At which biaxial strain in the (0001) plane does the strain normal to the plane of MoS2 (P6_3/mmc) reach 1.11 %, within 0.10 %? We answer this with SevenNet-l3i5+D3(BJ) calculations in SevenNet 0.13.0. The accessible settings are restricted to -2, -1, +1 and +2 %.

At -1 %, the result is 0.53 %.
Because a crystal that is stretched in a plane usually gets thinner across it, a value that is too low points to -2 %. It gives 1.07 %.
This satisfies the tolerance, and the search is complete after two runs.